Question for this entry: at which pressure does the lattice parameter a of HfTiS2O2 (Cmmm) come to 6.6433 Å (within 0.0100 Å)? I answer it with PBE runs in CP2K. Runs are possible at 0, 4, 8, 12 and 16 GPa and at no other setting.

The first run, at 12 GPa, gives 6.5520 Å. The current value is too low, and pressure usually shortens the lattice parameters. That points me to 4 GPa, which came out at 6.6480 Å. Good enough: the result is within tolerance, and I made two runs in total. I estimate by interpolation that exactly 6.6433 Å lies at about 4.39 GPa.